For AlP (zinc blende), the volume per atom depends on the biaxial strain in the (110) plane. We look for the setting that gives 20.442 Å³, within 0.050 Å³, using PBE in SIESTA. The available settings are limited to -3, -2, -1 and 0 %. Other settings cannot be computed.

Our first run is at 0 %. It yields 21.139 Å³.
Here the result is too high. Since stretching a crystal usually gives it more volume, we can tell where to look rather than guess. The next run uses -1 %, and it yields 20.846 Å³.
Following the straight line through the last two runs leads to about -2.4 %. So the next run is at -2 %, which yields 20.563 Å³.
The change helped, yet the target is still ahead. The next run, at -3 %, yields 20.291 Å³.
No available setting meets the target. Between the neighbours -3 % and -2 % the result crosses 20.442 Å³, but both miss it by more than the tolerance. The nearer one is -2 %, which gives 20.563 Å³. Drawing a straight line between them, we would expect the target at about -2.4 %.